Locating a desired ionisation energy among films with (11-20) faces

I searched 14 films with (11-20) faces for an ionisation energy of 5.644 eV within 0.080 eV. The ionisation energy of each candidate was computed individually with PBEsol in GPAW 26.7.0. The geometry of each crystal comes from a prior relaxation with r2SCAN. For each candidate, the band gap was already available from earlier calculations. These values are as follows.

| candidate | crystal structure | film | band gap (eV) |
|---|---|---|---|
| GaInAs2(11-20) | P3m1 | 6.2 Å | 0.9 |
| GaInSbP(11-20) | P3m1 | 8.4 Å | 1.0 |
| Pb2TeS(11-20) | R-3m | 8.9 Å | 1.1 |
| Si5Sn(11-20) | P3m1 | 4.0 Å, H-capped | 2.1 |
| HgPbS2(11-20) | R3m | 4.1 Å | 1.8 |
| HfSiC2(11-20) | R3m | 8.2 Å | 0.7 |
| Zn2BeS3(11-20) | P3m1 | 7.3 Å | 3.0 |
| Zn2BeSe2S(11-20) | P3m1 | 9.5 Å | 2.4 |
| Ga2AsN(11-20) | P3m1 | 7.1 Å | 0.7 |
| KBiS2(11-20) | R-3m | 10.4 Å | 1.1 |
| AlInAsP(11-20) | P3m1 | 4.1 Å | 2.0 |
| ZnHgTeSe(11-20) | P3m1 | 12.9 Å | 0.7 |
| NaTaN2(11-20) | R-3m | 4.7 Å | 0.3 |
| Hg2TeS(11-20) | R3m | 4.4 Å | 1.4 |

For films with (11-20) faces, earlier results indicate that the ionisation energy is mostly higher where the band gap is larger. I chose the candidates accordingly. A first calculation for HfSiC2(11-20) gave 3.844 eV. With the result too low, a larger band gap was called for, and Zn2BeS3(11-20) (3.0 eV) came next, giving 6.266 eV. I estimated the required band gap at about 2.4 eV with a straight line through the last two points. Zn2BeSe2S(11-20), at 2.4 eV, was the closest match left and gave 5.777 eV. From the last two results, a linear estimate pointed to a band gap of about 2.2 eV. Among the remaining candidates, Si5Sn(11-20) was closest, with 2.1 eV, and its result was 4.980 eV. I found no crystal that meets the target of 5.644 eV. Judging by the values obtained and by the rule used to choose candidates, the sought crystal would have a band gap from 2.1 eV to 2.4 eV. None of the candidates not yet computed lies in this interval. Of those computed, Zn2BeSe2S(11-20) came closest, with 5.777 eV.